### Search for the pressure at which SrMnBi2 (I4/mmm) reaches a given volume per atom

For SrMnBi2 (I4/mmm), the pressure is varied until the volume per atom comes to 27.725 Å³ within 0.200 Å³. Runs use VASP with N12. Calculations can be run at 0, 1.5, 3 and 6 GPa and at no other settings.

The search starts at 1.5 GPa with a result of 26.807 Å³. With the value too low, the search moves toward 0 GPa because pressure lowers the volume per atom. That run gives 27.763 Å³. Result at 0 GPa: 27.763 Å³. This meets the target, and the search ends after two runs.